My aim in this section is to find the pressure at which Fe2CoNi3Pt2 (Pmmm) attains a lattice parameter b of 3.6747 Å, to within 0.0030 Å. The calculations were done with r2SCAN, using VASP 6.6.1. The available data are limited to the settings 0, 4, 8 and 16 GPa.

I started the search at 0 GPa, where the value comes out as 3.6963 Å. The search has so far produced a value that is too high. As pressure usually shortens the lattice parameters, the setting to try next is 4 GPa. Its result is 3.6766 Å. This meets the target of 3.6747 Å within the tolerance, which concludes the search.